This search asks at which biaxial strain in the (110) plane CaMgFeH6 (F-43m) reaches an in-plane stress of 1.061 GPa, within 0.200 GPa. GPAW with PBEsol supplies the values. Only the settings -1.5, -0.75, +0.75 and +1.5 % are available for a run, and the search stays within them.

The search begins at +1.5 %, which gives 2.162 GPa.

The current result is too high. Since more stretching needs more tensile stress, the next run moves to -0.75 %, which gives -1.196 GPa.

The last two runs, joined by a straight line, point to about +0.76 %. At +0.75 %, the nearest available setting, we find 1.118 GPa.

With this value inside the tolerance, no further run is needed.